Search among films with (11-20) faces for a target surface energy

The aim was to find which of 10 films with (11-20) faces had a surface energy of 0.334 J/m², within 0.060 J/m². The surface energy was calculated for one candidate at a time with PBEsol in VASP. Values of the mean nearest-neighbour distance were available from earlier calculations for all candidates. They are collected in the table below.

| candidate | crystal structure | film | mean nearest-neighbour distance (Å) |
|---|---|---|---|
| NaSbO3(11-20) | R-3 | 5.3 Å | 1.9971 |
| GaBSb2(11-20) | P3m1 | 6.0 Å | 2.2318 |
| Mg4SiGe(11-20) | R-3m | 11.2 Å | 2.7084 |
| K4HgP2(11-20) | R-3m | 14.0 Å | 2.8430 |
| TaWC(11-20) | P3m1 | 7.7 Å | 2.0912 |
| GaAlSb2(11-20) | P3m1 | 4.3 Å | 2.6088 |
| CrFeTe2(11-20) | P-3m1 | 4.0 Å | 2.5803 |
| AlGa2P2N(11-20) | P3m1 | 7.3 Å | 2.1152 |
| GaIn4Sb2P3(11-20) | R3m | 8.5 Å | 2.5443 |
| MgZnO2(11-20) | R-3m | 6.0 Å | 2.0014 |

The choice of the next candidate was guided by earlier results for films with (11-20) faces: in these, a larger mean nearest-neighbour distance was mostly found together with a lower surface energy.

The search began with NaSbO3(11-20), whose surface energy came out as 0.977 J/m². Being too high, this pointed to a crystal with a larger mean nearest-neighbour distance. The choice was GaBSb2(11-20), with 2.2318 Å, and it gave 0.386 J/m². The search ended here, since this crystal was the one being looked for.